In this exercise, the strain along [1-100] under uniaxial stress is varied until the mean nearest-neighbour distance of ZrSn3Se8 (P-3m1) lies within 0.0010 Å of 2.7092 Å. The mean nearest-neighbour distance is calculated with PBE+D3(BJ) in VASP. You may choose from -1.5, 0, +1.5 and +3 %, and no other settings are possible.

At +1.5 %, the first run gives 2.7159 Å. So far the result is too high, and it is known that stretching a crystal usually moves its atoms apart. The search therefore continues with -1.5 % and obtains 2.7050 Å.

Drawing a straight line through the last two results gives an estimate of about -0.3 %. We run at 0 %, the nearest available setting, and get 2.7124 Å. Between the neighbouring settings -1.5 % and 0 %, the results bracket 2.7092 Å, yet both miss the tolerance. Of the two, 0 % comes closest with 2.7124 Å. Interpolating linearly, the target would be reached near -0.6 %.